So for KCSN (Pbcm), we're looking for the thickness of a film with (010) faces where the minimum direct gap comes out at 4.636 eV, within 0.006 eV. The runs are r2SCAN+rVV10, done in the unnamed code. The choices are 6.6, 9.9, 13.1 and 16.4 Å. Those are the only settings we can run.

At 9.9 Å, the result is 4.712 eV. That's our starting point.

We're above the target. Which way to move? One run can't say. So we try 13.1 Å, and get 4.637 eV.

That is within the tolerance. We stop here.